### Hunting for a particular minimum direct gap among films with (10-10) faces that contain arsenic

Calculations with PBEsol in GPAW, made one candidate at a time, are used to find which of 9 films with (10-10) faces that contain arsenic reaches a minimum direct gap of 0.62 eV, within 0.03 eV.

Earlier calculations already give the mean nearest-neighbour distance of each candidate, as the table below shows.

| candidate | crystal structure | film | mean nearest-neighbour distance (Å) |
|---|---|---|---|
| K2Sn2AsP(10-10) | – | 7 Å, P at the surface | 2.8014 |
| AlGa3In2As6(10-10) | P31m | 6.1 Å | 2.4804 |
| KSnAs(10-10) | – | 7 Å, As at the surface | 2.8440 |
| InAs(10-10) | wurtzite | 7.4 Å | 2.5927 |
| Ga6SbAs5(10-10) | P31m | 6.1 Å | 2.4583 |
| GaAs(10-10) | wurtzite | 13.8 Å | 2.4384 |
| In3Sb2As(10-10) | – | 12 Å, As at the surface | 2.7140 |
| AlAs(10-10) | wurtzite | 17.4 Å | 2.4383 |
| K2Sn2SbAs(10-10) | – | 7 Å, Sb at the surface | 2.9095 |

Looking at earlier results for films with (10-10) faces that contain arsenic, a larger mean nearest-neighbour distance generally comes with a smaller minimum direct gap. This trend, limited to films with (10-10) faces that contain arsenic, shapes the search.

First up is AlAs(10-10): its minimum direct gap comes out at 1.59 eV. To bring the value down, the next choice has a larger mean nearest-neighbour distance: K2Sn2SbAs(10-10), at 2.9095 Å, giving 0.56 eV. A straight line through the last two results puts the target at a mean nearest-neighbour distance of about 2.8821 Å. The nearest of the remaining candidates is KSnAs(10-10), at 2.8440 Å, and it gives 0.64 eV. That settles it: this is the crystal that meets the target of 0.62 eV.